**Dependence of the band gap of ScBiSb2Te4Se2 (single layer) on the strain along a shortest lattice vector under uniaxial stress and search for a target value**

Runs at different values of the strain along a shortest lattice vector under uniaxial stress were performed with PBE in VASP 6.6.1 in order to bring the band gap of ScBiSb2Te4Se2 (single layer) to 0.81 eV, within 0.01 eV. Only the settings -1.5, 0, +1.5 and +3 % could be sampled in the runs.

Starting at -1.5 %, the calculation yields 0.87 eV.

Since the value at the extreme setting used first was too high, the search was continued on the only remaining side, with 0 %. A value of 0.85 eV was obtained.

The straight line through the two latest values crosses the target at roughly +3.0 %. Accordingly, +3 % is chosen as the nearest available setting, and 0.76 eV is obtained.

A straight line through the last two results reaches the target at about +1.3 %. The nearest available setting, +1.5 %, gives 0.81 eV.

The target value, 0.81 eV, is thus reached within the tolerance, and the search was stopped.